At which biaxial strain in the (0001) plane does the density of GaInP2 (P3m1) reach 4.32 g/cm³, within 0.01 g/cm³? This is answered by calculations with PW91 in SIESTA. Only the settings -1.6, -0.8, 0, +0.8 and +1.6 % can be computed.

The search starts at +0.8 %. The result there is 4.21 g/cm³.

So far the value is too low. It is known that stretching a crystal usually lowers its density. The search therefore moves to −0.8 %, with the result 4.32 g/cm³.

With 4.32 g/cm³ at −0.8 %, the target of 4.32 g/cm³ is met. In all, two runs were made.